# Screening films that contain gold by electron affinity

We set out to find which of 13 films that contain gold has an electron affinity of 4.918 eV, within 0.100 eV, calculating the electron affinity with PBEsol in Quantum ESPRESSO for one candidate at a time. The mean nearest-neighbour distance of each candidate is known from earlier calculations and is listed in the table below.

\begin{tabular}{lrrr}
\hline
candidate & crystal structure & film & mean nearest-neighbour distance (Å) \\
\hline
InAuTe2(11-20) & R3m & 6.8 Å & 2.711 \\
Au2O3(010) & Fdd2 & 12.8 Å & 1.975 \\
Cu3AuO2(0001) & R-3m & 11.6 Å & 1.876 \\
ScAuO2(10-10) & P6\_3/mmc & 8.4 Å & 2.028 \\
GaAuO3(010) & Cc & 18.8 Å & 1.924 \\
RbAuO2(100) & Cmcm & 7.1 Å & 2.177 \\
AuBiO3(010) & Ama2 & 13.2 Å & 2.034 \\
InAuCl2(001) & – & 9 Å, Au at the surface & 2.417 \\
RbAuO(110) & I4/mmm & 7.0 Å & 2.263 \\
In2CuAuO4(010) & C2/m & 6.6 Å & 1.972 \\
RbAuTe(001) & Pmma & 14.4 Å & 2.956 \\
YAuPb(110) & half-Heusler & 4.8 Å & 2.813 \\
Ca2AuN(110) & Cmcm & 6.8 Å & 2.381 \\
\hline
\end{tabular}

Within films that contain gold, earlier results show the mean nearest-neighbour distance and the electron affinity moving in opposite directions for the most part, with a larger mean nearest-neighbour distance mostly meaning a smaller electron affinity, and this informed the order of the search.

The first candidate was InAuCl2(001), whose electron affinity came out as 3.807 eV.

Since the value lay below the target, the next candidate was ScAuO2(10-10), which has a smaller mean nearest-neighbour distance of 2.028 Å, and its calculation returned 3.179 eV.

With ScAuO2(10-10), the result moved away from the target instead of toward it, a reminder that the mean nearest-neighbour distance does not decide everything. The search continued. With the value below the target, we moved to Cu3AuO2(0001), whose mean nearest-neighbour distance of 1.876 Å is smaller, and found 4.981 eV.

This is the crystal that was sought, so the search ended here after three runs.